## The bulk modulus of crystals that contain aluminium: a search for a given value

Among 14 crystals that contain aluminium, a crystal with a bulk modulus of 51 GPa within 3 GPa is sought. The candidates are calculated one after another with PET-MAD-S 1.6 in UPET.

The volume per atom of each candidate, known from earlier calculations, is listed in the following table.

```json
[
  {"candidate": "Al5GaSb2As4 (Pmm2)", "volume per atom (Å³)": 24.9},
  {"candidate": "Ti3Nb2Al3 (P6_3/mcm)", "volume per atom (Å³)": 17.4},
  {"candidate": "AlAuRu3B7 (Pm)", "volume per atom (Å³)": 10.3},
  {"candidate": "Al2BAs3 (P3m1)", "volume per atom (Å³)": 19.9},
  {"candidate": "Al4P3N (P-43m)", "volume per atom (Å³)": 17.5},
  {"candidate": "Al2GaN3 (I-4m2)", "volume per atom (Å³)": 10.8},
  {"candidate": "HfNbAl6 (C2/m)", "volume per atom (Å³)": 16.4},
  {"candidate": "Al4Ga4Sb7As (R3m)", "volume per atom (Å³)": 28.4},
  {"candidate": "Al4GaSbP4 (Cm)", "volume per atom (Å³)": 22.0},
  {"candidate": "Al2InBAs4 (R3m)", "volume per atom (Å³)": 21.9},
  {"candidate": "ZrAl (P4/mmm)", "volume per atom (Å³)": 19.2},
  {"candidate": "Al5In2AsP6 (Cm)", "volume per atom (Å³)": 22.2},
  {"candidate": "Al3GaSb2As2 (P3m1)", "volume per atom (Å³)": 26.1},
  {"candidate": "Al2AsP (R3m)", "volume per atom (Å³)": 21.7}
]
```

Among crystals that contain aluminium, a larger volume per atom has been found in earlier results to go mostly with a lower bulk modulus, and the selection was guided accordingly.

For Al2GaN3, the first crystal calculated, the bulk modulus comes out as 196 GPa. To lower the result, a crystal with a larger volume per atom is selected: Al4Ga4Sb7As (28.4 Å³). Its calculation yields 52 GPa. This crystal is therefore the one that was sought, and the search was concluded after two runs.